The c-axis lattice thermal conductivity at 300 K of LiSiBO4 (I-4) is to reach 32.5 W/(m K), within 0.7 W/(m K), by a suitable choice of pressure. Calculations with PBEsol in VASP find it. We may compute the crystal at 0, 5, 10 and 15 GPa and at no other setting.

Run 1, at 15 GPa, gives 37.9 W/(m K).

Result of the first run: too high, at the end of the range. Hence the search continues on the one remaining side, with 5 GPa, which gives 32.1 W/(m K).

The result meets the target 32.5 W/(m K) within the tolerance, so no further run is needed.

By interpolating between runs, the value 32.5 W/(m K) itself falls at about 5.69 GPa.